**Tuning the density of WC (WC type) through the biaxial strain in the (0001) plane**

Using VASP with r2SCAN, we search for the biaxial strain in the (0001) plane at which the density of WC (WC type) equals 16.058 g/cm³ to within 0.060 g/cm³. For this question, results are available only for -1.5, 0, +1.5 and +3 %.

We begin at 0 %, which gives 15.665 g/cm³. The result is too low. Physics helps with the next choice here: stretching a crystal usually lowers its density. Following this, we move to -1.5 %, which gives 16.051 g/cm³. This value is close enough to the target, so the search is finished.